Finding the biaxial strain in the (001) plane that gives Mg2Cd2TeSe3 (Cm) the mean nearest-neighbour distance we want

For Mg2Cd2TeSe3 (Cm), we look for the biaxial strain in the (001) plane that brings the mean nearest-neighbour distance to 2.655 Å, within 0.001 Å. Each run uses PBE in VASP. The settings we can actually compute are -1.2, 0, +1.2 and +2.4 %, and that is the full list.

The first run, at +2.4 %, gives 2.662 Å. Right now we are too high. Here the physics helps: stretching a crystal usually moves its atoms apart. That points us to 0 %, which gives 2.647 Å. The linear estimate from the last two runs puts the target at about +1.3 %. So we go to +1.2 %, the nearest setting we have, which gives 2.655 Å. We are within the tolerance now, so we can stop. In total it takes three runs.